The question here is what pressure brings the minimum direct gap of Sn3N4 (Fd-3m) to 1.088 eV, to within 0.030 eV. Calculations with r2SCAN in VASP answer it. Calculations were possible at 0, 3, 6, 9 and 12 GPa, and at no other settings.

Starting point 0 GPa, result 0.932 eV. The value from the first run is too low, and that run used the end setting of the range. So the only settings worth trying are on the opposite side. With 6 GPa the result is 1.231 eV. The last two runs, joined by a straight line, hit the target at roughly 3.1 GPa. 3 GPa is the nearest setting I can use, and it gives 1.086 eV. Close enough to the target of 1.088 eV. Done after three runs.

A summary of each run follows, listed in the order it was done.

| pressure (GPa) | minimum direct gap (eV) |
|---|---|
| 0 | 0.932 |
| 6 | 1.231 |
| 3 | 1.086 |